Search over strain along [0001] under uniaxial stress for a target longitudinal speed of sound of B2SbP (R3m)

The aim was to find the strain along [0001] under uniaxial stress at which the longitudinal speed of sound of B2SbP (R3m) reached 7.510 km/s, within 0.010 km/s. This was answered with PBEsol calculations in Quantum ESPRESSO. Runs were possible only at the following settings: -3, -1.5, 0, +1.5 and +3 %.

The run at 0 % came first and gave 7.449 km/s.

The value was too low. With only one run, the direction was unknown, so a second run followed at +1.5 %, giving 7.375 km/s.

From the last two runs, a linear estimate pointed to about −1.2 %. At −1.5 %, the nearest setting available, the result was 7.512 km/s.

The value lay within the tolerance, which ended the search.